# Ionisation energy of films that contain magnesium: screening for a target value

A crystal with an ionisation energy of 7.651 eV (tolerance 0.100 eV) is sought among 8 films that contain magnesium. Each candidate is calculated in turn, using PBE+D3(BJ) in VASP 6.6.1. Relaxation of the structures had been done with PBE in advance.

The band gap of each candidate, taken from earlier calculations, is listed below.

```
candidate       crystal structure                    film  band gap (eV)
BaMgAg2O4(001)                  –  9 Å, Mg at the surface            0.6
MgZnO2(11-20)                R-3m                   7.6 Å            0.8
SrMgF4(010)                Cmc2_1                  22.1 Å            6.3
MgSiO3(100)                  C2/m                  12.6 Å            4.4
MgZn2O3(11-20)               P3m1                   6.5 Å            1.8
MgCdS2(11-20)                P3m1                   4.1 Å            2.9
MgCdSe2(11-20)               P3m1                   8.6 Å            2.1
MgO(110)                rock salt                  16.5 Å            2.1
```

The selection was guided by earlier results for films that contain magnesium, according to which those with a larger band gap mostly have a higher ionisation energy.

The search begins with MgO(110), which gives 4.656 eV.

Too low. Next is SrMgF4(010), whose band gap is larger (6.3 eV). Result: 7.926 eV.

To bring the value down, MgSiO3(100) is calculated (band gap 4.4 eV, smaller): 7.699 eV.

This result meets the target of 7.651 eV, so the crystal sought has been found, after three runs.